## Adjusting biaxial strain in the (11-20) plane to reach a chosen volume per atom in Al2AsP (P3m1)

I wanted to find the biaxial strain in the (11-20) plane at which the volume per atom of Al2AsP (P3m1) reaches 20.89 Å³, within 0.06 Å³, using GFN1-xTB calculations in tblite. Calculations can be carried out at -2.4, -1.2, 0, +1.2 and +2.4 % and at no other setting.

I started at 0 % and obtained 21.45 Å³.

The value so far is too high. Since stretching a crystal usually gives it more volume, I moved to −1.2 %, which gave 21.14 Å³.

A straight line through the last two runs reaches the target at about −2.2 %. The nearest available setting is −2.4 %, which gave 20.87 Å³.

The result lies within the tolerance of the target, so no further runs are needed.